In this example we ask at which share of Ti replaced by Ge the density of TiO2 (P6_222) reaches 3.21 g/cm³, within 0.08 g/cm³. We answer the question with calculations using rigid-ion Morse in LAMMPS 22 Jul 2025. Only the settings 0, 33.3, 66.7 and 100 % are available for the calculations.

A first calculation is made at 66.7 %. The result is 3.00 g/cm³.

This is too low. Since a single run does not tell us in which direction to go, we make a second run at 100 %, which gives 3.39 g/cm³. At this stage we have tried the neighbouring settings 66.7 % and 100 %. The target of 3.21 g/cm³ lies between their results, but neither falls within the tolerance, so the search stops here. The nearest result belongs to 100 % and equals 3.39 g/cm³. A linear estimate places the target at roughly 85 %.